Task: find the thickness of a film with (10-10) faces at which the electron affinity of MgTe (wurtzite) reaches 3.86 eV, within 0.02 eV. We answer this with LDA calculations in CP2K. Structure relaxation was a separate step. It used another method, r2SCAN. You can run the calculation at 4, 7.9, 11.9 and 15.8 Å, but at no other setting.

At 11.9 Å, the first run gives 3.82 eV. The result is below the target. To find the direction, we run at 4 Å. This gives 3.29 eV. The last step went the wrong way. So we try 15.8 Å, on the other side. This gives 3.87 eV. This is within the tolerance, so the search ends.